### MgZn7O8 (Pm) and strain along [010] under uniaxial stress: a step-by-step search for a wanted volume per atom

In this example we want to find the strain along [010] under uniaxial stress at which the volume per atom of MgZn7O8 (Pm) comes to 12.35 Å³, within 0.01 Å³. We answer this with calculations using PET-OMat-S in UPET. Only -1.6, -0.8, 0, +0.8 and +1.6 % are available as settings for the runs, and any answer must be chosen from among them.

The first run is made at 0 % and gives a value of 12.39 Å³. Because the current value is too high, we need to push it the other way. Here a basic physical fact helps: stretching a crystal usually gives it more volume. Following it, we choose -1.6 % and obtain 12.32 Å³. From a linear estimate based on the latest two runs, the target should be reached at about -0.91 %. We choose -0.8 % as the nearest setting and obtain 12.35 Å³. With 12.35 Å³ at -0.8 %, we have reached the target of 12.35 Å³. The search took three runs.